# Screening crystals of space group I-42m that contain arsenic for a target band gap

To find a crystal among 11 crystals of space group I-42m that contain arsenic whose band gap equals 1.14 eV within 0.05 eV, we calculated the band gap candidate by candidate using PBE in VASP 6.6.1.

The candidates and their volume per atom, taken from earlier calculations, are summarised in the following table.

| candidate | volume per atom (Å³) |
|---|---|
| Ga3BAs4 | 20.9 |
| In4SbAs3 | 31.3 |
| Ga3AlAs4 | 23.7 |
| Ga3InAs4 | 25.2 |
| GaIn3As4 | 28.1 |
| Al3InAs4 | 24.8 |
| Al3BAs4 | 20.9 |
| GaAl3As4 | 23.6 |
| Ga4As3P | 23.0 |
| Ga4Sb3As | 28.4 |
| AlIn3As4 | 28.0 |

Earlier results for crystals of space group I-42m that contain arsenic show that those with a larger volume per atom mostly have a smaller band gap, and this trend guided the choice among the candidates.

The search started with GaAl3As4, whose band gap comes out as 1.34 eV. The value exceeds the target, and we therefore selected Al3InAs4, whose volume per atom of 24.8 Å³ is larger. Its calculation gives 1.15 eV. The crystal thus meets the target of 1.14 eV within the tolerance and is the one the search was aimed at.